At what strain along [010] under uniaxial stress does the band gap of V2ZnO6 (C2/m) come to 2.56 eV, within 0.01 eV? This is settled by calculations with r2SCAN in VASP. Calculations are available only at -3.6, -2.4, -1.2 and 0 %.

A first calculation at 0 % gives 2.46 eV.

The first run, at the extreme end of the available settings, gives a value below the target, so only the settings on one side remain. The next is -1.2 %, which gives 2.51 eV.

By a linear estimate from the last two runs, the target lies at about -2.4 %. The nearest setting, -2.4 %, yields 2.56 eV.

The result meets the target of 2.56 eV within the tolerance, so the search stops here.